This memo sets out a search for the strain along a shortest lattice vector under uniaxial stress giving GeSb2Te4 (single layer) an electron affinity of 4.11 eV within 0.01 eV, using PBE calculations in ABINIT 10.8.3. Calculations can only be run at the following settings: -1, 0, +1 and +2 %.

At 0 % the result is 4.15 eV. That is too high. To establish the direction, a second run at +1 % was made, giving 4.21 eV. The last two runs, joined by a straight line, point to about −0.7 %. The run at −1 %, the nearest available, gives 4.11 eV. The result is within tolerance of the target of 4.11 eV, and the search closes here.